We want the mean nearest-neighbour distance of Na3ICl2 (P-3m1) to be 2.9105 Å, within 0.0010 Å, and vary the biaxial strain in the (0001) plane to get there. The calculations use PET-MAD-S 1.6 in UPET. Possible runs are restricted to the settings 0, +0.8, +1.6 and +2.4 %.

Starting at 0 %, the value comes out as 2.9002 Å. Current value: too low. Because stretching a crystal usually moves its atoms apart, the search moves toward +1.6 %. Result: 2.9195 Å. The linear estimate from the last two runs is about +0.85 %. The nearest setting that can be used is +0.8 %. It gives 2.9098 Å. The result falls within the tolerance. No further runs are needed.